Which of 11 crystals that contain carbon has a shear modulus of 94 GPa, within 4 GPa? To answer this, the shear modulus is calculated candidate by candidate at the PET-OMat-S level using UPET. Earlier calculations provide the formation energy for every candidate, as summarised in the following table.

```
candidate   structure  formation energy (eV/atom)
Ta3CrCN3           Pm                       -0.85
CaGa2C2          P2/m                        0.49
YAg2B2C        I4/mmm                       -0.06
Ta3NbC2          P3m1                       -0.60
GeSn3C2            Pm                        0.70
TaWC             P3m1                       -0.36
ThAl4C4          I4/m                       -0.24
Ge2Pb3C          P3m1                        0.77
Zr4In2CN        P-3m1                       -0.93
HfSi3Ge2C2       P3m1                        0.16
K4ZnSeC           R3m                        0.00
```

The choice of candidates is guided by the observation, from earlier results for crystals that contain carbon, that a higher formation energy tends to coincide with a lower shear modulus.

1. The search starts with Ta3NbC2, yielding 107 GPa.
2. Since the result lies above the target, the next candidate should have a higher formation energy. The choice is TaWC (-0.36 eV/atom), giving 126 GPa.
3. For TaWC, the value departed from the target rather than approaching it, which shows that the formation energy is not the sole factor. Further candidates are considered. With the value too high, a higher formation energy is sought, and YAg2B2C (-0.06 eV/atom) is selected. It returns 27 GPa.
4. Joining the two most recent results with a straight line indicates a formation energy of roughly -0.26 eV/atom. ThAl4C4, at -0.24 eV/atom, is the closest remaining choice and returns 94 GPa.

Agreement with 94 GPa is achieved within the tolerance, identifying this crystal as the one sought.